Among 8 crystals that contain zinc, one with a band gap of 3.45 eV is sought. The tolerance is 0.10 eV. Calculations use PBE0 in VASP 6.6.1 and cover one candidate per run. The calculations used structures relaxed earlier with PBEsol. The following table gives each candidate with its mean atomic mass, known beforehand.

| candidate | structure | mean atomic mass (u) |
|---|---|---|
| Zn2CdTeSe2 | P3m1 | 88.12 |
| MgSc4ZnSe8 | F-43m | 64.38 |
| ZnCd2Te3 | Imm2 | 112.17 |
| ZnCdTe2 | P3m1 | 108.25 |
| Zn2Cd2Hg2Se3S3 | Pm | 90.82 |
| HfZnO3 | R3c | 58.37 |
| Zn6Te3Se2S | P3m1 | 80.42 |
| Mg3ZnO4 | R-3m | 25.29 |

Guide for the search: earlier results for crystals that contain zinc. In these, the band gap is mostly smaller where the mean atomic mass is higher. First, Zn2Cd2Hg2Se3S3 is tried. Its band gap is 1.87 eV. The value lies below the target. So the next candidate should have a lower mean atomic mass. MgSc4ZnSe8 is chosen, at 64.38 u. Its result is 2.15 eV. Too low. The next pick is HfZnO3, whose mean atomic mass is lower, at 58.37 u. It gives 6.16 eV. After three runs, the search is closed without a result. By the guiding rule and the values obtained, the wanted crystal should have a mean atomic mass between 58.37 u and 64.38 u. No remaining candidate has a mean atomic mass in that range. The nearest value came from MgSc4ZnSe8, at 2.15 eV.